# Crystals of three elements screened by bulk modulus

The aim was to find which of 13 crystals of three elements had a bulk modulus of 190 GPa, within 8 GPa. The bulk modulus was calculated with LDA in VASP, one candidate at a time. Values of the volume per atom, taken from earlier calculations, were available for all candidates and are listed below.

| candidate | structure | volume per atom (Å³) |
|---|---|---|
| Si3SnC4 | P-43m | 11.401 |
| ScInO3 | R-3 | 11.851 |
| AlBN2 | R3m | 8.009 |
| MgHgSe2 | P-4m2 | 26.716 |
| Al2InSb3 | P3m1 | 30.360 |
| HfPtSi | half-Heusler | 18.072 |
| CuSbBr4 | P2/m | 26.229 |
| LaSc3B | Pm-3m | 21.343 |
| LaLuO3 | P3m1 | 13.723 |
| Cd6SeS5 | P3m1 | 24.578 |
| LiPd2Ge | Heusler | 13.136 |
| B2PN | P-4m2 | 8.459 |
| Ca2MgO3 | P-3m1 | 11.683 |

For crystals of three elements, earlier results showed that the bulk modulus was mostly lower where the volume per atom was larger. The search made use of this.

1. Calculation began with LaLuO3, whose bulk modulus came out at 150 GPa.
2. A result that low called for a smaller volume per atom. The next candidate, B2PN, with a volume per atom of 8.459 Å³, gave 242 GPa.
3. A linear estimate through the last two results suggested a volume per atom near 11.434 Å³. The nearest remaining candidate, Si3SnC4 at 11.401 Å³, yielded 203 GPa.
4. A linear estimate from the last two results placed the target near a volume per atom of 12.382 Å³. The closest remaining candidate was ScInO3, at 11.851 Å³, which gave 191 GPa.

This crystal was the one sought, and no further candidates were examined.